# Screening crystals that contain lithium by band gap

Looking for a band gap of 4.2 eV within 0.1 eV among 10 crystals that contain lithium, calculating one candidate at a time with PBE in CP2K. The table below gives the volume per atom of each candidate, taken from earlier calculations.

```
candidate  structure  volume per atom (Å³)
Li2AlInS4        I-4                  21.8
LiAl2Ir      Heusler                  13.8
LiTa2AgO6       Cmmm                  11.9
LiInPCl        P-6m2                  27.3
NaLi7O4        P-43m                   9.3
LiZr2InNi       Cmmm                  18.8
Li2TaNbO6       I4mm                  12.7
LiCuO           Cmme                  12.8
KLiNb2S6         R32                  21.5
LiPt2Sn     P6_3/mmc                  18.4
```

For crystals that contain lithium, past results show volume per atom and band gap mostly moving in opposite directions: a larger volume per atom, a smaller band gap. That steers the search.

KLiNb2S6 goes first and gives 0.0 eV. That falls short. Trying a smaller volume per atom with NaLi7O4 (9.3 Å³) gives 4.2 eV. So this crystal is the one the search was after. Done after two runs.